Runs with MACE-MPA-0 in MACE 0.3.16 are made on 16 tin vacancies, one candidate at a time, to find one with a defect formation energy of 2.5 eV to within 0.4 eV. From earlier work, the outward shift of the neighbours of each candidate is as follows.

```
candidate    crystal structure                                                               defect  mean outward shift of neighbours (Å)
Sn4Pb2Se3S3                 Pm                           Sn vacancy (site 4 of 4), cell of 23 atoms                                  0.09
SiGeSnN4                  Imma                                         Sn vacancy, cell of 27 atoms                                  0.22
Ge2Sn5C3                  P3m1                           Sn vacancy (site 1 of 5), cell of 29 atoms                                  0.41
SiGe2Sn                   P3m1                           Sn vacancy (site 3 of 3), cell of 35 atoms                                 −0.50
Si3Ge4Sn                    Cm                                         Sn vacancy, cell of 31 atoms                                 −0.39
ZrTiSn2S8                 C2/m                                         Sn vacancy, cell of 23 atoms                                 −0.19
Ge2SnN4                   Imma                                         Sn vacancy, cell of 27 atoms                                  0.08
AlAg6Sn                   Pmm2                                         Sn vacancy, cell of 31 atoms                                 −0.07
SnO2                  P4_2/mnm  Sn vacancy, +3% biaxial strain in the (001) plane, cell of 23 atoms                                  0.11
Cd2SnO4                   Pbam                                         Sn vacancy, cell of 27 atoms                                  0.28
Sn                     diamond                                         Sn vacancy, cell of 31 atoms                                 −0.50
GeSn3O8                   Cmmm                           Sn vacancy (site 1 of 2), cell of 47 atoms                                  0.07
SiGeSn2O8                 Cmm2                           Sn vacancy (site 1 of 2), cell of 23 atoms                                  0.07
Li2SnN2                  P-3m1                                         Sn vacancy, cell of 44 atoms                                  0.16
TiPtSn            half-Heusler                                         Sn vacancy, cell of 23 atoms                                 −0.01
Si3Ge5Sn2                  R3m                           Sn vacancy (site 1 of 2), cell of 29 atoms                                 −0.69
```

As a guide: in earlier results for tin vacancies, a larger outward shift of the neighbours usually came with a higher defect formation energy. The calculation for the Sn vacancy in TiPtSn, the first candidate, gives 3.4 eV. Since that is too high, the Sn vacancy in ZrTiSn2S8 is run next for its smaller outward shift of the neighbours (−0.19 Å). It gives 2.4 eV. This crystal meets the target of 2.5 eV, so no further candidates need checking.